Mean nearest-neighbour distance of NbO (Pm-3m) as a function of thickness of a film with (110) faces: locating a target value

The aim is to find the thickness of a film with (110) faces at which the mean nearest-neighbour distance of NbO (Pm-3m) reaches 2.082 Å, to within 0.001 Å. This is answered with r2SCAN calculations in the unnamed code. Calculations can be run only at the following settings: 7.9, 10.9, 13.8 and 16.8 Å.

The search begins at 10.9 Å, where the value is 2.069 Å. This is below the target, and a single run does not show which way to move, so a second run is made at 7.9 Å. It gives 2.062 Å.

The last step went the wrong way, so the next run is at 13.8 Å, on the other side. It gives 2.078 Å. Continuing in the same direction, since the last step did not go far enough, a run at 16.8 Å gives 2.082 Å. The search therefore stops at 16.8 Å, where the value of 2.082 Å meets the target of 2.082 Å. In all, four runs were needed.